### Finding the share of Nb replaced by Ti that gives NbN (NiAs type) a target density of states near the Fermi level

At which share of Nb replaced by Ti does the density of states near the Fermi level of NbN (NiAs type) come to 0.249 states/eV per atom, within 0.006 states/eV per atom? Calculations with PBE in GPAW 26.7.0 answer the question. For this question, the data set offers runs at 0, 5.56, 12.5 and 25 % and nowhere else.

Starting at 0 %, the calculation gives 0.212 states/eV per atom. The search opens at the extreme setting, and the result falls short of the target. Settings on one side are all that is left, and the next run, at 12.5 %, yields 0.281 states/eV per atom.

From a linear estimate through the last two points, the target lies near 6.7 %. We take 5.56 %, the nearest setting, and get 0.246 states/eV per atom. That matches the target of 0.249 states/eV per atom within the tolerance, and the search ends after three runs.